Search for a prescribed volume per atom among crystals of space group P-4m2

Which of 9 crystals of space group P-4m2 has a volume per atom of 26.72 Å³, within 0.50 Å³? We calculate the volume per atom one candidate at a time with PBE in VASP 6.6.1. Each candidate's mean atomic mass is available beforehand:

| candidate | mean atomic mass (u) |
|---|---|
| AgBr2 | 89 |
| TiO2 | 27 |
| Cd3SeS2 | 80 |
| Cd2S | 86 |
| Ge3Te2O | 82 |
| ZnCdSe2 | 84 |
| Cd3HgTe4 | 131 |
| P | 31 |
| Bi2Te2O | 138 |

Earlier results for crystals of space group P-4m2 show that a higher mean atomic mass mostly goes with a larger volume per atom, which guides the choice.

The first candidate, TiO2, gives 10.12 Å³.

The result falls short of the target. Next is AgBr2, with a higher mean atomic mass of 89 u, which yields 33.33 Å³.

The linear estimate is a mean atomic mass of about 71 u. Cd3SeS2, whose mean atomic mass is 80 u, comes nearest and gives 29.58 Å³.

This is too high, so a crystal with a lower mean atomic mass follows: P (31 u), giving 26.84 Å³.

This crystal fulfils the requirement, and the search is complete after four runs.